For Ni2AuIr (Pmmm), which pressure gives a density of 15.94 g/cm³ within 0.01 g/cm³? Calculations with SevenNet-0 in SevenNet answer this. We can run at 0, 1.5, 3 and 4.5 GPa and at no other setting.

Start at 0 GPa. Result: 15.65 g/cm³.

The value so far is too low. Since pressure raises the density, the next setting is 1.5 GPa. It gives 15.75 g/cm³.

A linear estimate puts the target near 4.4 GPa. The run at 4.5 GPa, the nearest available, gives 15.94 g/cm³.

This falls within the tolerance, and the search is done.